Calculations with PBEsol, carried out in VASP, are used to find the strain along [0001] under uniaxial stress that brings the mean nearest-neighbour distance of Al6CoCu2Ag (P3m1) to 2.432 Å, within 0.002 Å. The data cover the settings -1.6, -0.8, 0, +0.8 and +1.6 % and no others.

The search begins at +1.6 %, with a result of 2.442 Å. The value so far is too high. Since stretching a crystal usually moves its atoms apart, the next setting is +0.8 %, on the side this points to. It gives 2.433 Å. Here the result is close enough to 2.432 Å to fall within the tolerance, which ends the search.